The target is a defect formation energy of 1.86 eV, within 0.20 eV. There are 12 titanium vacancies to choose from. Each is calculated in turn with PET-OMAD-S in UPET.

Earlier calculations give the outward shift of the neighbours of each candidate. The table lists these values.

| candidate | crystal structure | defect | mean outward shift of neighbours (Å) |
|---|---|---|---|
| TiTa3 | Fm-3m | Ti vacancy, cell of 31 atoms | -0.081 |
| TiPdSi2 | Pmn2_1 | Ti vacancy, cell of 31 atoms | -0.096 |
| Ti4Si3Ge | Cmmm | Ti vacancy (site 2 of 5), cell of 31 atoms | -0.057 |
| TiCo2NiSi5 | Imm2 | Ti vacancy, cell of 35 atoms | -0.039 |
| HfTiSi4 | Amm2 | Ti vacancy, cell of 29 atoms | -0.083 |
| Sc2TiAgN4 | P-6m2 | Ti vacancy, cell of 31 atoms | 0.330 |
| Ti4BS2N | P-3m1 | Ti vacancy (6-fold site), cell of 31 atoms | -0.044 |
| Ti4Al2CN | P-3m1 | Ti vacancy (next to 3 N), cell of 31 atoms | 0.068 |
| TiNbSi4 | Amm2 | Ti vacancy, cell of 29 atoms | -0.094 |
| TiTaNbN3 | P-6 | Ti vacancy, cell of 35 atoms | 0.079 |
| HfTi2N3 | P-3m1 | Ti vacancy (site 3 of 3), cell of 47 atoms | 0.070 |
| HfTiB4 | P6/mmm | Ti vacancy, cell of 23 atoms | -0.014 |

Among titanium vacancies, a larger outward shift of the neighbours mostly goes with a higher defect formation energy. This follows from earlier results and guides the search. The Ti vacancy in TiCo2NiSi5 is the first candidate. It gives 2.74 eV. The result is above the target. The next choice is the Ti vacancy in TiNbSi4, with a smaller outward shift of the neighbours of -0.094 Å. It gives 2.65 eV. Too high. A crystal with a smaller outward shift of the neighbours is next. The Ti vacancy in TiPdSi2 has -0.096 Å and gives 1.92 eV. This crystal is the one we looked for. The search ends here.